**Selecting a crystal by density from crystals that contain gallium**

Of 11 crystals that contain gallium, one is sought whose density comes to 5.75 g/cm³, within 0.20 g/cm³. Each candidate is calculated in turn with PBEsol in the unnamed plane-wave code.

The mean atomic mass of the candidates, known in advance, is listed below.

| candidate | mean atomic mass (u) |
|---|---|
| AlGa2C2 (I4/mmm) | 38 |
| Ga2S3 (Cc) | 47 |
| Ga5SbAs3P (R3m) | 73 |
| Ga2BSb2As (P3m1) | 78 |
| CaAlGaSe4 (I-4) | 65 |
| GaInAs2 (P-4m2) | 84 |
| CeGa3Pt (I-4m2) | 109 |
| Ga5InP6 (Cm) | 54 |
| GaIn3Sb2As2 (P-4m2) | 101 |
| AlGaNi4Re2 (C2/m) | 88 |
| AlGa2In3N6 (P31m) | 50 |

The search is guided by a trend seen in earlier results for crystals that contain gallium: where the mean atomic mass is higher, the density is mostly higher as well. For the first candidate, CeGa3Pt, the density comes out as 9.87 g/cm³. The result is too high. A crystal with a lower mean atomic mass follows, Ga5SbAs3P at 73 u, and gives 5.18 g/cm³. The last two results, joined by a straight line, call for a mean atomic mass near 77 u. Among those left, Ga2BSb2As (78 u) is closest. It gives 5.67 g/cm³. Its result meets the target of 5.75 g/cm³ within the tolerance, and the search among the crystals ends.